Here is how I found the pressure at which Lu2Al8Co (P4/mmm) has a lattice parameter c of 10.8632 Å, to within 0.0200 Å. All runs were done with PET-OMat-S in UPET. Runs are possible only at 0, 3, 6 and 12 GPa, so that is the set of settings to choose from.

My starting point was 0 GPa, and the result there was 10.9720 Å. Since the value was too high and pressure usually shortens the lattice parameters, the sensible next step was 3 GPa. It gave 10.8580 Å. Since this lies within the tolerance, the search was complete after two runs.